We want to know at which pressure the minimum direct gap of Ga3AsP2 (P3m1) reaches 1.485 eV, within 0.010 eV. We answer this with PBEsol calculations in VASP 6.6.1. Runs are available at 0, 2, 4, 6 and 8 GPa and at no other settings.

Starting at 8 GPa, we get a result of 1.511 eV.

With the first run at a limit of the range and its value too high, the remaining choices all lie on one side. The run at 6 GPa yields 1.463 eV. The search ends without a match. The target of 1.485 eV falls between the results of 6 GPa and 8 GPa, which are adjacent among the available settings, yet neither comes within the tolerance. Of the two, 6 GPa is closer, at 1.463 eV, and linear interpolation puts the target near 6.9 GPa.